## Minimum direct gap of AlN (rock salt) as a function of thickness of a film with (001) faces

Target: minimum direct gap of AlN (rock salt) at 3.09 eV ± 0.02 eV. Variable: thickness of a film with (001) faces. Method PBEsol, program VASP. Runs are available only at 4, 6.1, 8.1 and 10.1 Å.

Initial setting 10.1 Å, result 3.41 eV.

Result of the first run is above the target. That run already sat at the limit of the range, so the search can only move one way. 6.1 Å gives 3.27 eV.

Still short of the target. Further on at 4 Å gives 3.10 eV.

This is within the tolerance around the target of 3.09 eV, so the search ends here after three runs.